This entry searches for the strain along [1-100] under uniaxial stress at which ZnCdTeSe (P3m1) has a mean nearest-neighbour distance of 2.5735 Å, within 0.0010 Å. All runs use PBE in VASP. Runs are available only at -4.5, -3, -1.5 and 0 %.

First run: 0 %, giving 2.5861 Å. The value so far is too high. Since stretching a crystal usually moves its atoms apart, the next setting is -1.5 %. It gives 2.5792 Å. A straight line through the last two runs reaches the target at about -2.7 %. The nearest setting available is -3 %. It gives 2.5729 Å. That is close enough to 2.5735 Å. Search done after three runs.